Tuning the volume per atom of MoS2 (P6_3/mmc) by strain along [11-20] under uniaxial stress

The aim is to find the strain along [11-20] under uniaxial stress that brings the volume per atom of MoS2 (P6_3/mmc) to 17.972 Å³, to within 0.020 Å³. Calculations use vdW-DF3-opt2 in Quantum ESPRESSO. Only the settings -1, 0, +1 and +2 % are available for runs.

A first run at 0 % returns 17.769 Å³. So far the result is too low. Given that stretching a crystal usually gives it more volume, +1 % is the natural next step, and it gives 17.877 Å³. A straight line through the last two runs reaches the target at about +1.9 %. The nearest available setting is +2 %, which gives 17.978 Å³. Since this falls within the tolerance, no further run is needed.

Below is every run from this study, in chronological order.

| strain (%) | volume per atom (Å³) |
|---|---|
| 0 | 17.769 |
| 1 | 17.877 |
| 2 | 17.978 |